The aim is to find the strain along [100] under uniaxial stress at which the volume per atom of SrHfO3 (Cmcm) equals 13.88 Å³ to within 0.01 Å³. Calculations were performed with MACE-MPA-0 in MACE 0.3.16. Calculations are available only at -1, -0.5, 0, +0.5 and +1 %.

Starting at +1 %, the calculation gives 14.01 Å³.
Because stretching a crystal usually gives it more volume and the present value is too high, setting +0.5 % was taken next. It gave 13.97 Å³.
From a straight line through the previous two runs, the target is expected at about -0.63 %. The next run was therefore made at -0.5 % and gives 13.88 Å³.
The deviation from the target of 13.88 Å³ is within the tolerance, and the search ends after three runs.